The biaxial strain in the (0001) plane at which MgAl2C2 (P-3m1) reaches the target band gap

The task is to determine the biaxial strain in the (0001) plane that brings the band gap of MgAl2C2 (P-3m1) to 2.40 eV ± 0.02 eV, by calculations with G0W0@PBE in ABINIT. The structures used here are those obtained by relaxation with PBEsol. The accessible settings are limited to -1.2, 0, +1.2 and +2.4 %.

The first run, at 0 %, gives 2.34 eV. The result lies below the target. To learn which way to move, a second run is made at -1.2 %. It gives 2.44 eV. No setting meets the tolerance. The target of 2.40 eV lies between the results for -1.2 % and 0 %, which are neighbouring settings, but neither result is close enough. The closer is -1.2 %, with 2.44 eV. A straight line between the two results reaches the target at about -0.7 %.